# Locating the biaxial strain in the (001) plane at which ZrMo2 (cubic Laves) attains a required in-plane stress

This section describes a search for the biaxial strain in the (001) plane at which the calculated in-plane stress of ZrMo2 (cubic Laves) equals −3.80 GPa within 0.90 GPa. All runs used EAM as implemented in LAMMPS. Runs are available at -2.4, -1.2, +1.2 and +2.4 % and at no other settings.

Starting at −2.4 %, we obtain −9.03 GPa. The value obtained so far is too low. Since more stretching needs more tensile stress, the next run was made at −1.2 %, which gives −4.41 GPa. This meets the target within the tolerance, and the search is therefore complete.